At what biaxial strain in the (001) plane does Zn3Hg2Te5 (I-4m2) attain a mean nearest-neighbour distance of 2.7038 Å, to within 0.0020 Å? Calculations with Stillinger-Weber in LAMMPS are used to answer this. Calculations are available only at the following settings: -3, -1.5, 0, +1.5 and +3 %.

The first run, at 0 %, gives 2.6917 Å. So far the value is too low. It is known that stretching a crystal usually moves its atoms apart. The search therefore moves to +3 %, and the result is 2.7159 Å. According to a linear estimate based on the last two runs, the target should be met at about +1.5 %. At +1.5 %, the nearest setting that can be used, the result is 2.7035 Å. With this result inside the tolerance, the search is complete after three runs.

For reference, all runs discussed so far are collected below, in chronological order.

```
strain (%)  mean nearest-neighbour distance (Å)
0                                        2.6917
3                                        2.7159
1.5                                      2.7035
```